## Finding the biaxial strain in the (001) plane that gives Ti3SiO8 (P2/m) the wanted minimum direct gap

This part concerns Ti3SiO8 (P2/m). Using LAK calculations in VASP, I search for the biaxial strain in the (001) plane at which its minimum direct gap is 2.333 eV, give or take 0.010 eV. Before these calculations, the structures had been relaxed with PBEsol. Runs are possible only at -3.6, -2.4, -1.2 and 0 %, so the answer has to come from these settings.

I started at 0 %, which gives 2.099 eV. First run: extreme setting, value too low. Remaining settings lie on one side. Run at -2.4 % gives 2.229 eV. Fitting a line to the last two runs puts the target at about -4.3 %, so I went to -3.6 % as the nearest setting. It gives 2.338 eV. The run at -3.6 % gives 2.338 eV, which meets the target. I needed three runs.